Problem: find one of 14 crystals of two elements with a Debye temperature of 426 K, allowing 20 K. Calculations use PBEsol in VASP 6.6.1, one candidate at a time.

Earlier calculations give the following values of mean nearest-neighbour distance for the candidates.

\begin{tabular}{lr}
\hline
candidate & mean nearest-neighbour distance (Å) \\
\hline
TiTc (CsCl type) & 2.6556 \\
Li2Pt (P6/mmm) & 2.4770 \\
TiC (rock salt) & 2.1473 \\
Bi3Sb (Pm) & 3.0226 \\
KF (rock salt) & 2.6547 \\
RhRu (P4/mmm) & 2.6511 \\
VPd3 (Cu3Au type) & 2.7131 \\
Pt4Mo (I4/m) & 2.7298 \\
HfO2 (Pca2\_1) & 2.0540 \\
CoRh (NiAs type) & 2.5669 \\
CdP4 (P2\_1/c) & 2.2699 \\
SrPd2 (cubic Laves) & 2.9093 \\
NiW (P4/mmm) & 2.6300 \\
AgCl (rock salt) & 2.7224 \\
\hline
\end{tabular}

Earlier results for crystals of two elements show that those with a larger mean nearest-neighbour distance mostly have a lower Debye temperature. This guides the choice of the next candidate.

A first calculation, for HfO2, yields a Debye temperature of 499 K.

This result is too high. A crystal with a larger mean nearest-neighbour distance is tried next. That is TiC, with a mean nearest-neighbour distance of 2.1473 Å. It gives 943 K.

This departs from the rule of thumb, since the result for TiC moved away from the target. The mean nearest-neighbour distance is not all that counts. The search continues. Since the value exceeds the target, we turn to a crystal with a larger mean nearest-neighbour distance, Pt4Mo (2.7298 Å). Its result is 346 K.

Linear estimate from the last two points: a mean nearest-neighbour distance of about 2.6517 Å. The closest remaining candidate is RhRu, at 2.6511 Å, which gives 554 K.

From the last two results, a linear estimate gives a mean nearest-neighbour distance of roughly 2.6995 Å. Among the candidates left, VPd3 is nearest with 2.7131 Å. The result is 412 K.

This crystal is the one sought, and the search ends.